Selecting among crystals of two elements by refractive index

This section identifies which of 8 crystals of two elements reaches a refractive index of 1.527 to within 0.030. Each candidate is calculated in turn with PBE+D3(BJ) in VASP. The calculations start from structures previously relaxed with PBEsol. For each candidate, the band gap from earlier calculations is given below.

| candidate | structure | band gap (eV) |
|---|---|---|
| CsI | rock salt | 4.043 |
| Si3N4 | Fd-3m | 3.400 |
| Si3N4 | P6_3/m | 4.314 |
| CaF2 | Pmc2_1 | 6.420 |
| AlF3 | R-3c | 7.818 |
| Si3N4 | I-43d | 4.104 |
| SiC | zinc blende | 1.356 |
| CaF2 | fluorite | 7.416 |

Earlier results for crystals of two elements show that those with a larger band gap mostly have a lower refractive index. This guides the choice of candidates. SiC is calculated first and gives a refractive index of 2.638. Being above the target, the result calls for a larger band gap. The next candidate, CaF2 (Pmc2_1) at 6.420 eV, gives 1.508. This matches the target of 1.527, so the search ends with this crystal.